I want to know at which biaxial strain in the (111) plane the in-plane stress of SiC (zinc blende) reaches 5.69 GPa, within 0.60 GPa. I answer this with PBEsol calculations in GPAW. The available runs cover -1, -0.5, +0.5 and +1 % and nothing in between.

My first calculation is at -0.5 %. It gives -3.02 GPa. At this point the value was too low, and it is known that more stretching needs more tensile stress. Following that, I tried +0.5 %, which gave 2.91 GPa. From a straight line through the last two runs I expect the target near +0.97 %, so I go to +1 %, the closest available. The result is 5.68 GPa. This lies close enough to the target of 5.69 GPa, and I stopped after three runs.